## On the biaxial strain in the (001) plane required for a given density in In3SbAsP (Cm)

At which biaxial strain in the (001) plane does the density of In3SbAsP (Cm) reach 5.17 g/cm³, within 0.01 g/cm³? This was determined by PBE calculations in VASP 6.6.1. The available settings are limited to 0, +0.75, +1.5 and +2.25 %.

Starting at +2.25 %, the calculation returns 5.04 g/cm³.

The result up to this point is too low. Given that stretching a crystal usually lowers its density, the setting +0.75 % is taken next, and it gives 5.13 g/cm³.

From a linear estimate based on the last two runs, about +0.08 % is expected to give the target. The calculation is therefore run at 0 % and returns 5.17 g/cm³.

The result is within the tolerance, so no further runs are needed. The search required three runs in total.